**Determination of the share of Sr replaced by Ca at which Sr2HgSn (I4/mmm) reaches a specified density**

This entry records the search for the share of Sr replaced by Ca at which the density of Sr2HgSn (I4/mmm) reaches 5.91 g/cm³, within 0.02 g/cm³. Each run is a PBE calculation performed in VASP 6.6.1. Calculations are available only at the following settings: 0, 25, 50, 75 and 100 %.

A first calculation at 100 % returns 5.81 g/cm³.

At the extreme setting used first, the value was too low. This leaves only the settings on one side to be tried. The run at 75 % gives 5.91 g/cm³. This lies within the tolerance around the target of 5.91 g/cm³, and the search ends after two runs.